The question was which of 9 crystals that contain sulfur had a longitudinal speed of sound of 3.69 km/s, within 0.07 km/s. The longitudinal speed of sound was calculated with PBE in VASP, one candidate at a time.

Values of the volume per atom, known for each candidate from earlier work, are given in the table below.

```
candidate	volume per atom (Å³)
Pb4Se3S (Pm-3m)	29.4
ScGaAu2S4 (P-3m1)	22.0
Zn2Hg2SeS3 (Pmm2)	24.2
KNbAg2S4 (I-42m)	26.0
Ru2Sb2TeS (P2_1)	20.8
Si2SeS3 (C2)	24.2
Mg2HgTe2S (P3m1)	31.2
SiSeS (I2_12_12_1)	25.3
Ge2SeS (R-3m)	21.4
```

Previous results had indicated that, among crystals that contain sulfur, a larger volume per atom usually meant a lower longitudinal speed of sound, and candidates were chosen with this in view.

Starting with Ge2SeS, the calculation gave 4.95 km/s. The value lay above the target. The next candidate therefore had a larger volume per atom: Pb4Se3S, with 29.4 Å³, which gave 3.29 km/s. The result fell short of the target, and a candidate with a smaller volume per atom was chosen, KNbAg2S4 at 26.0 Å³. This gave 3.28 km/s. With KNbAg2S4, the search moved away from the target, contrary to the rule of thumb. The volume per atom clearly did not account for everything, and the search continued. Since the result was too low, the search moved to Zn2Hg2SeS3, a crystal with a smaller volume per atom of 24.2 Å³. Its value was 3.74 km/s. With this, the crystal in question had been found, and the search concluded.